Among 10 crystals that contain aluminium, the one with a minimum direct gap of 1.93 eV, within 0.09 eV, is sought. The minimum direct gap is calculated with revPBE+D3 in SIESTA for one candidate at a time.

Values of volume per atom from earlier calculations are given for each candidate in the following table.

\begin{tabular}{lr}
\hline
candidate & volume per atom (Å³) \\
\hline
AlSb (zinc blende) & 29.693 \\
Al5BiP4 (I-4) & 22.397 \\
GaAlN2 (R-3m) & 8.946 \\
AlInO3 (Cm) & 11.335 \\
AlP (zinc blende) & 20.450 \\
Al2InAs3 (P3m1) & 25.142 \\
AlGaO3 (R3c) & 9.295 \\
Al5SbP4 (I-4) & 22.053 \\
AlB3N4 (Imm2) & 9.556 \\
Al4GeO8 (C2/m) & 10.080 \\
\hline
\end{tabular}

Among crystals that contain aluminium, earlier results show that the minimum direct gap is mostly smaller where the volume per atom is larger. The candidates are chosen with this in mind. A first calculation is made for GaAlN2, yielding 2.84 eV. This result is above the target, so a crystal with a larger volume per atom is taken next: AlInO3, whose volume per atom is 11.335 Å³. It gives 1.94 eV. The search ends here, since this crystal reaches the target of 1.93 eV within the tolerance after two runs.